We want to find the pressure that brings the lattice parameter a of LiAl2Ni (Heusler) to 5.7820 Å, within 0.0060 Å. The lattice parameter a is calculated with MS2, using GPAW. Calculations can be run only at the following settings: 0, 2, 4 and 8 GPa.

At 0 GPa, the first calculation gives 5.8482 Å. With the result too high, the choice of the next setting follows from the fact that pressure usually shortens the lattice parameters. Running 2 GPa gives 5.8149 Å.

The straight line through the last two points crosses the target at about 4.0 GPa. Running at 4 GPa, the closest available setting, gives 5.7841 Å. This meets the tolerance, and no further runs are needed.